### A chosen longitudinal speed of sound sought among crystals of three elements

A crystal with a longitudinal speed of sound of 4.3 km/s, within 0.2 km/s, was sought among 12 crystals of three elements. The longitudinal speed of sound was calculated for one candidate after another with PBEsol in VASP.

The candidates are listed below together with their mean atomic mass, known from before.

| candidate | mean atomic mass (u) |
|---|---|
| YTaO4 (Cmmm) | 55.64 |
| MgSiO3 (C2/m) | 20.08 |
| K4H3F (Pm-3m) | 22.30 |
| KLi3Br4 (Pm-3m) | 47.44 |
| SrAu2Si2 (I4/mmm) | 107.55 |
| In2HgS4 (I-4) | 79.78 |
| Al2HgTe4 (I-4) | 109.28 |
| WMoC (R3m) | 97.27 |
| TiSiO4 (Cmmm) | 23.32 |
| LuScO3 (P-3m1) | 53.58 |
| NbCuO3 (C2/m) | 40.89 |
| InBN2 (P-4m2) | 38.41 |

The candidates were chosen with the help of earlier results for crystals of three elements, in which a higher mean atomic mass mostly goes together with a lower longitudinal speed of sound.

A value of 3.1 km/s was obtained for Al2HgTe4, the first candidate. Too low a result was obtained, and the next candidate, WMoC, was picked for its lower mean atomic mass of 97.27 u. Its result is 6.2 km/s. A linear estimate from the last two results places the target at a mean atomic mass of about 104.63 u. The nearest remaining candidate is SrAu2Si2, at 107.55 u, which gave 4.2 km/s. The target of 4.3 km/s is met within the tolerance, so this crystal is the one that was sought.